This section determines, by PBEsol+D3(BJ) calculations in the unnamed code, the strain along [0001] under uniaxial stress that brings the mean nearest-neighbour distance of AlAgO2 (P6_3/mmc) to 1.9557 Å within 0.0010 Å. Runs can be performed at 0, +1, +2 and +3 %, and at no other setting.

Run 1: at 0 %, result 1.9492 Å.

Present result: too low. Relevant relation: stretching a crystal usually moves its atoms apart. Next setting: +1 %. Result at +1 %: 1.9562 Å.

The deviation from 1.9557 Å is within the tolerance. The search is complete after two runs.

By interpolation, the setting for exactly 1.9557 Å is about +0.93 %.